**Setting the volume per atom of Ge (diamond) by varying the pressure**

Sought: the pressure that brings the volume per atom of Ge (diamond) to 22.6 Å³, within 0.1 Å³. Each run uses MACE-MPA-0 in MACE. The choice is limited to 0, 1, 2 and 4 GPa, since calculations are possible at these settings and at no others.

The first run, at 0 GPa, gives 23.4 Å³. It is known that pressure lowers the volume per atom. Because the current value is too high, the next run used 2 GPa and obtained 22.8 Å³. The last step went the right way but not far enough, so 4 GPa comes next. It gives 22.3 Å³. Between the adjacent settings 2 GPa and 4 GPa the result crosses 22.6 Å³, but neither lands within the tolerance, so no available setting fits. The nearest result is 22.8 Å³, from 2 GPa. A straight line through both results meets the target at roughly 2.8 GPa.